This section identifies which of 12 crystals that contain sulfur has a Young's modulus of 81.5 GPa, within 2.0 GPa. The Young's modulus is calculated for one candidate at a time with PET-OMat-S in UPET 0.3.1. From earlier calculations, the candidates have the following values of volume per atom.

```
candidate      structure  volume per atom (Å³)
HfSnS4              Imma                  24.0
Fe8Te6SeS           Amm2                  22.1
Ge6Te3Se2S          C2/m                  24.5
Mn2TeS                Cm                  26.7
Pb2Se3S             R-3m                  29.2
Y2MoGeS8           I-4m2                  25.3
Cd12TeSe9S2           Cm                  29.7
Pb4SeS3            Pm-3m                  27.9
Sn6Pb2Te2Se5S         Pm                  30.0
Mg6Se5S               Cm                  26.3
Zn2Hg3Se2S3           Cm                  25.4
V2SeS              P-6m2                  14.5
```

Among crystals that contain sulfur, a larger volume per atom has in earlier results mostly gone together with a lower Young's modulus, and the selection follows this relation.

1. The search begins with Mg6Se5S, whose Young's modulus comes out as 41.5 GPa.
2. The value lies below the target. The search therefore moves to Fe8Te6SeS, with a smaller volume per atom of 22.1 Å³, and obtains 44.7 GPa.
3. A result below the target calls for a crystal with a smaller volume per atom. The next candidate, V2SeS (14.5 Å³), gives 202.2 GPa.

The search ended without a match. The results so far and the rule that guided the search place the wanted crystal at a volume per atom between 14.5 Å³ and 22.1 Å³, but none of the untried candidates lies in that range. The closest result was that of Fe8Te6SeS, at 44.7 GPa.